To find the biaxial strain in the (110) plane at which ZrVIrSi2 (I-4m2) has a volume per atom of 15.86 Å³ (within 0.03 Å³), I ran a series of SevenNet-0 calculations in SevenNet. Please keep in mind that only -2, -1, 0, +1 and +2 % can be computed. Intermediate settings are not accessible.

At 0 %, the calculation gives 15.54 Å³. Because stretching a crystal usually gives it more volume, and the current value is too low, the appropriate next step is +1 %. The run there gives 15.69 Å³.

Drawing a straight line through the two most recent points puts the target near +2.1 %, so the next run is at +2 %, the closest setting available, and it yields 15.85 Å³. With the result inside the tolerance, the search stops at this point.